This part searches for a value of the strain along [0001] under uniaxial stress that brings the transverse strain of FeCo (R-3m) to -0.272 %. Results within 0.050 % count as a match. The method is PET-OMat-S, and the program is UPET 0.3.1. The set of possible settings is -1.5, -0.75, +0.75 and +1.5 %, and no others can be run.

A first run is made at +1.5 %. It gives -0.471 %. So far the result is too low. Since a crystal that is stretched in one direction usually shrinks across it, the next setting should be +0.75 %. The run with +0.75 % gives -0.244 %. The result matches -0.272 % within the tolerance. So the search stops after two runs.